Goal: find the pressure at which Al4GeC2 (R3m) has a density of 3.617 g/cm³, within 0.020 g/cm³. We use r2SCAN calculations in the unnamed plane-wave code. Values are available at 0, 3, 6 and 9 GPa. Other settings have no entries.

At 3 GPa, the first run gives 3.487 g/cm³. Because pressure raises the density, a value that is too low calls for a move to 6 GPa. The run with 6 GPa gives 3.607 g/cm³. The target is met at 6 GPa, with 3.607 g/cm³, after two runs.